The goal here is to find, among 11 films that contain tantalum, one with a work function of 4.373 eV, within 0.040 eV. Candidates were calculated one after another with r2SCAN in the unnamed plane-wave code.

The table lists the mean nearest-neighbour distance of the candidates, as obtained in earlier calculations.

| candidate | crystal structure | film | mean nearest-neighbour distance (Å) |
|---|---|---|---|
| TaV2MoC4(010) | C2/m | 6.0 Å | 1.9853 |
| TaWSi4(010) | Cmmm | 4.0 Å | 2.4950 |
| Ta2N(10-11) | P-31m | 10.0 Å | 2.0934 |
| Ta5Nb3Pd(100) | – | 10 Å, Nb at the surface | 2.7084 |
| Ta2AsP(11-20) | P-6m2 | 8.3 Å | 2.5101 |
| TaNbC(11-20) | P3m1 | 7.8 Å | 2.1177 |
| Ta2BP(11-20) | R-3m | 10.0 Å | 2.2857 |
| TiTaC(11-20) | P3m1 | 6.1 Å | 2.0682 |
| TaW2Si6(100) | C2/m | 15.8 Å | 2.5753 |
| TaNb(010) | Cmmm | 9.3 Å | 2.7716 |
| TiTaSi2Ge2(100) | C2 | 8.5 Å | 2.5309 |

Earlier results for films that contain tantalum show that those with a larger mean nearest-neighbour distance mostly have a larger work function. This guides the choice of the next candidate.

Starting with TaNb(010), the calculated work function is 4.787 eV. The result lies above the target. We therefore moved to a smaller mean nearest-neighbour distance and tried Ta2AsP(11-20) (2.5101 Å), which gives 4.358 eV. So this is the crystal we were after, and no further candidates need checking.